At which biaxial strain in the (001) plane does the mean nearest-neighbour distance of RuSi (CsCl type) reach 2.5201 Å, within 0.0020 Å? Calculations with PBEsol in Quantum ESPRESSO answer this. We can run the calculation at -1.6, -0.8, 0, +0.8 and +1.6 % only.

The calculation at −0.8 % comes first. It gives 2.5099 Å. So far the value is too low. Since stretching a crystal usually moves its atoms apart, we move to +0.8 %. The result is 2.5292 Å. A linear estimate from the last two runs gives about +0.05 %. The closest setting we can use is 0 %. The result is 2.5194 Å. This meets the target 2.5201 Å. No further runs are needed.